The aim was to find which of 14 crystals of two elements had a mean nearest-neighbour distance of 1.8878 Å, within 0.0300 Å. The mean nearest-neighbour distance was calculated for one candidate at a time with SevenNet-l3i5+D3(BJ) in SevenNet 0.13.0.

The table below gives the known mean atomic mass of each candidate.

| candidate | structure | mean atomic mass (u) |
|---|---|---|
| Al2O3 | R-3 | 20.4 |
| In2O3 | R3m | 55.5 |
| SiBr3 | C2/m | 66.9 |
| MgF2 | P4_2/mnm | 20.8 |
| GaSb | wurtzite | 95.7 |
| Ta2O5 | C2/c | 63.1 |
| InP | zinc blende | 72.9 |
| GaAs | zinc blende | 72.3 |
| SnC | zinc blende | 65.4 |
| ZrCl4 | P2/c | 46.6 |
| TiO2 | Pbca | 26.6 |
| Ta2O5 | Pmmn | 63.1 |
| GaN | wurtzite | 41.9 |
| InSe | P6_3/mmc | 96.9 |

The choice of the next candidate was guided by earlier results for crystals of two elements: in these, a higher mean atomic mass was mostly found together with a larger mean nearest-neighbour distance. The search started from GaSb, which gave 2.6264 Å. Being too high, this pointed to a crystal with a lower mean atomic mass. The choice was GaN, with 41.9 u, and it gave 1.9529 Å. To bring the value down, a lower mean atomic mass was needed. TiO2, with a mean atomic mass of 26.6 u, came next and gave 1.8775 Å. This crystal satisfied the target within the tolerance, and no further candidates were checked.